**Value of pressure giving a required net spin moment per atom for Cr2AsP (P-6m2)**

The net spin moment per atom of Cr2AsP (P-6m2) is to reach 1.02 μB, within 0.01 μB, by choice of the pressure. Runs use PBEsol in Quantum ESPRESSO. The crystal structures had been relaxed with PBE before these calculations. The settings open to calculation are 0, 1.5, 3, 4.5 and 6 GPa, and no others.

The first run, at 0 GPa, gives 1.08 μB. Run one, at the limit of the range, gave too high a value, which leaves the settings on one side. Of these, 1.5 GPa is next and yields 1.05 μB. A straight line through the last two runs reaches the target at about 3.0 GPa. The nearest available setting, 3 GPa, gives 1.02 μB. This meets the target within the tolerance. The search ends after three runs.